The question here is at which strain along [0001] under uniaxial stress the density of GaInSbAs (R3m) reaches 5.29 g/cm³, within 0.01 g/cm³. I answered it with PET-OMat-S calculations in UPET 0.3.1. I should say that runs are possible at -2, -1, 0, +1 and +2 % and at nothing in between.

The first run was at 0 %, with a result of 5.24 g/cm³. Up to now the value is too low. It is known that stretching a crystal usually lowers its density. Following that, the search moves on to -1 %, where the result is 5.27 g/cm³. The linear estimate from the two latest runs is about -1.7 %. At -2 %, the nearest setting available, the result was 5.29 g/cm³. This result is close enough to 5.29 g/cm³, so no further runs are needed. The search took three runs in total.